# Selecting from crystals that contain tin by longitudinal speed of sound

Which of 12 crystals that contain tin has a longitudinal speed of sound of 4.817 km/s, within 0.100 km/s? We calculate the longitudinal speed of sound for one candidate at a time, with PET-OMAD-S in UPET 0.3.1.

The mean atomic mass of every candidate is already known. The table lists it.

| candidate | structure | mean atomic mass (u) |
|---|---|---|
| CdAg2SnTe3S | Cc | 108 |
| Si8GeSn3 | C2 | 54 |
| WSnO5 | Pmc2_1 | 55 |
| Pt6SiGeSn | P-6 | 154 |
| MgSnN2 | R3m | 43 |
| Si3GeSn2 | Cm | 66 |
| HfSi2Ge2SnN8 | P1 | 44 |
| GaCu6Sn | Pmm2 | 71 |
| SiGe10Sn | Pm | 73 |
| Si2Ge3Sn | P3m1 | 65 |
| InAuSn2 | P4mm | 137 |
| Ge2SnN4 | Imma | 46 |

Earlier results for crystals that contain tin show that those with a higher mean atomic mass mostly have a lower longitudinal speed of sound. We use this to guide the choice. First we calculate Ge2SnN4. We get 7.155 km/s. Too high. CdAg2SnTe3S has a higher mean atomic mass, 108 u. Its result is 3.201 km/s. The linear estimate gives a mean atomic mass of about 83 u. Of the crystals left, SiGe10Sn lies nearest, at 73 u. We get 4.597 km/s. A straight line through the last two results puts the target at a mean atomic mass of about 67 u. Si3GeSn2 comes nearest among those left, with 66 u. It gives 4.768 km/s. This crystal fits the target of 4.817 km/s. We end the search here.